### Locating the strain along [1-100] under uniaxial stress at which Li13Sn5 (P-3m1) reached the desired density

The question was at which strain along [1-100] under uniaxial stress the density of Li13Sn5 (P-3m1) would reach 3.561 g/cm³, within 0.004 g/cm³. Calculations with PBEsol in the unnamed code were used to answer it. No settings other than -1.6, -0.8, 0, +0.8 and +1.6 % could be used for the runs.

Starting at 0 %, the calculation gave 3.601 g/cm³. The value obtained so far was too high. Since stretching a crystal usually lowers its density, the next run used +1.6 %, which gave 3.562 g/cm³. This result met the target of 3.561 g/cm³ within the tolerance, which ended the search after two runs.